Calculations at the MACE-MPA-0 level in MACE are used here to find, one by one, which of 11 crystals that contain copper has a transverse speed of sound of 2.922 km/s, within 0.030 km/s. From earlier calculations, volume per atom is already known for each candidate:

```
candidate   structure  volume per atom (Å³)
Hf2FeCuO6          R3                11.946
Ni3Cu3Sn2        Amm2                13.633
Al3CoNiCu          Pm                12.175
NiCu           P4/mmm                11.466
AlCu2Mo        P4/mmm                13.259
Co2NiCu3        P-3m1                11.389
NiCuPtMo9        P4mm                14.922
Al6Cu5Ag         Pmmm                13.965
AlCu2Pt         I-4m2                13.310
Cu3Ag      Cu3Au type                13.578
AlCuPt           Imma                13.678
```

Guiding the choice is a rule from earlier results for crystals that contain copper: as volume per atom rises, transverse speed of sound mostly falls. For the first candidate, Al3CoNiCu, the transverse speed of sound comes out at 3.425 km/s. Too high. Next is Cu3Ag, whose volume per atom of 13.578 Å³ is larger, with a result of 2.152 km/s. Too low. Next is AlCu2Mo, whose volume per atom of 13.259 Å³ is smaller, with a result of 2.690 km/s. After three runs, the search has not found the wanted crystal. The results so far, together with the rule that guided the search, place its volume per atom between 12.175 Å³ and 13.259 Å³, yet none of the untried candidates falls in that range. The closest result came from AlCu2Mo, with 2.690 km/s.